At what biaxial strain in the (0001) plane does the volume per atom of MgZn3Cd3Se7 (R3m) come to 27.7 Å³, within 0.1 Å³? The runs below, done with PET-OMat-S in UPET 0.3.1, answer this. Keep in mind that we can run it at 0, +1.5, +3 and +4.5 %, and at no other setting.

The first run, at 0 %, gave 26.7 Å³. The value so far is too low. Since stretching a crystal usually gives it more volume, the next setting belongs on the side that corrects this, so I tried +1.5 %, which gives 27.3 Å³. Going by a straight line through the last two points, the target should be reached near +2.5 %. The nearest available setting, +3 %, gave 27.8 Å³. This result is close enough to 27.7 Å³, so no further runs are needed. The search took three runs in total.